This search determined the biaxial strain in the (100) plane at which the strain normal to the plane of BaSrZr2O6 (Amm2) equalled 0.644 % within 0.200 %, using PBEsol in VASP. The available settings were limited to -3, -1.5, +1.5 and +3 %, and no runs were made at other values.

The search began at -3 %, where the calculation gave 1.563 %.

The value so far was too high. Since a crystal that is stretched in a plane usually gets thinner across it, the next run used -1.5 %, which gave 0.761 %.

The target of 0.644 % was thereby met within the tolerance, and the search ended after two runs.